This section follows a search through 10 crystals of space group Pm for a density of states near the Fermi level of 0.565 states/eV per atom, with a tolerance of 0.010 states/eV per atom, where each candidate was calculated in turn with LDA (VWN) in FLEUR MaX-R8.1. The crystal structures used here had been relaxed beforehand with PBEsol.

The following table gives the known mean atomic mass of each candidate.

```
candidate    mean atomic mass (u)
Ni2PtIrSi4                   77.1
TiPtIr2Si4                   92.5
TiNi2PtSi4                   59.1
Pt3IrSi2Ge2                 122.4
Ni3IrSi2Ge2                  71.2
Pt3IrSi3Ge                  116.8
Fe2Ni3Pd3                    75.9
Ti3IrSi4                     56.0
Pd3IrSi3Ge                   83.5
Cu3Ag3Sn2                    94.0
```

Among crystals of space group Pm, a higher mean atomic mass has mostly gone along with a lower density of states near the Fermi level in earlier results, which served as a guide in this search.

1. Starting with Pd3IrSi3Ge, the calculation yields 0.235 states/eV per atom.
2. As the result falls short of the target, Ti3IrSi4, with a lower mean atomic mass of 56.0 u, is calculated next and gives 0.567 states/eV per atom.

That matches 0.565 states/eV per atom within the tolerance, so this crystal is the one being looked for.